# Finding the biaxial strain in the (001) plane that gives AlAs (zinc blende) the wanted volume per atom

To find the biaxial strain in the (001) plane that brings the volume per atom of AlAs (zinc blende) to 23.170 Å³, within a tolerance of 0.020 Å³, a sequence of WC calculations was run with GPAW. Only the settings -1, -0.5, 0, +0.5 and +1 % are accessible to the calculations, which restricts the comparison to these points.

The opening run is made at 0 % and returns 22.939 Å³. The result so far was too low, and since stretching a crystal usually gives it more volume, the next run used +0.5 %, which gave 23.051 Å³. Linear estimation from the two most recent results places the target near +1.03 %. The closest setting on offer is +1 %, where the result is 23.159 Å³. Since this meets the target of 23.170 Å³ within the tolerance, the search ended here, having required three runs in all.